For SiC (R3m), the biaxial strain in the (0001) plane giving a volume per atom of 10.271 Å³ within 0.020 Å³ is located with PBEsol calculations in VASP. Calculations are available only at -1, -0.5, 0, +0.5 and +1 %.

Starting at 0 %, the result is 10.352 Å³.

Because stretching a crystal usually gives it more volume, a value that is too high calls for -1 %. This gives 10.168 Å³.

A straight line through the last two runs reaches the target at about -0.44 %. The nearest available setting, -0.5 %, gives 10.260 Å³.

This lies within tolerance, so the search stops after three runs.